Searching crystals of two elements for a chosen density

We searched 13 crystals of two elements for one with a density of 4.37 g/cm³, within 0.20 g/cm³, computing the density of each candidate in turn with r2SCAN in GPAW 26.7.0.

We already had the mean atomic mass of each candidate, listed here.

| candidate | structure | mean atomic mass (u) |
|---|---|---|
| GeSn | Cm | 95.7 |
| Li2Sn5 | P4/mbm | 86.8 |
| PdS | P4_2/mmc | 69.2 |
| CrB4 | Pnnm | 19.0 |
| Nb3C2 | P6_3/mmc | 60.5 |
| Mo2N | R-3m | 68.6 |
| Ti2Co | antifluorite | 51.6 |
| LiIn | CsCl type | 60.9 |
| TiGe | P6_3/mmc | 60.2 |
| MoP | WC type | 63.5 |
| Cu3S2 | P4mm | 51.0 |
| TiPd3 | Cu3Au type | 91.8 |
| Al2Ru | P4/mmm | 51.7 |

For crystals of two elements, earlier results show a higher density mostly where the mean atomic mass is higher, so this trend guides the search. The first candidate is Mo2N, whose density comes out as 9.52 g/cm³. The value is above the target, and the next candidate therefore has a lower mean atomic mass. For Cu3S2, with 51.0 u, the result is 5.54 g/cm³. Too high, so a lower mean atomic mass was needed next. CrB4, with a mean atomic mass of 19.0 u, yields 4.33 g/cm³. That is close enough to the target, 4.37 g/cm³, and the search ends with this crystal after three runs.